Question: at which strain along [0001] under uniaxial stress does the mean nearest-neighbour distance of ReB2 (P6_3/mmc) reach 1.953 Å, within 0.001 Å? We answer this with r2SCAN calculations in the unnamed plane-wave code. The list of possible settings is fixed: -1, -0.5, 0, +0.5 and +1 %. Runs at other settings are not possible.

The search begins at 0 %, with a result of 1.956 Å. The search stands at a value that is too high. It is known that stretching a crystal usually moves its atoms apart. Following that, the next setting is −0.5 %. It gives 1.953 Å. This matches 1.953 Å within the tolerance. No further runs are needed.